How the strain along [001] under uniaxial stress sets the mean nearest-neighbour distance of Si7Ge (Pm)

At what strain along [001] under uniaxial stress does the mean nearest-neighbour distance of Si7Ge (Pm) reach 2.3671 Å, to within 0.0020 Å? Calculations with r2SCAN in VASP answer the question. Only certain settings are open to the calculations here, namely -2.4, -1.2, 0, +1.2 and +2.4 %.

The opening run is made at +1.2 % and returns 2.3622 Å.

Because stretching a crystal usually moves its atoms apart, a value that is too low points towards +2.4 %. Running that setting yields 2.3678 Å. The result is within the tolerance, so the search finishes after two runs.